Question: which of 10 single layers that contain selenium has an electron affinity of 4.917 eV, within 0.070 eV? The electron affinity is calculated for one candidate at a time, with r2SCAN in VASP 6.6.1. All calculations start from structures relaxed with PBE.

Earlier calculations give the band gap of each candidate:

```
candidate,band gap (eV)
Hf3TeSeS4,1.1
Ti2Se3S,0.8
WSeS,1.7
Ga3Se2S,2.4
In3Se2S,1.9
Al3Se2S,2.3
InBiTe2Se,0.7
Sn2Se3S,1.1
GeSn2Se6,0.6
MnBi2Te2Se2,1.1
```

For single layers that contain selenium, earlier results link a larger band gap with a smaller electron affinity in most cases. Candidates are picked with this in mind. The first calculation, for Ga3Se2S, gives 3.810 eV. The result is below target. Next comes Hf3TeSeS4, whose band gap is smaller at 1.1 eV, and it gives 4.945 eV. It meets the target of 4.917 eV. This is the crystal sought.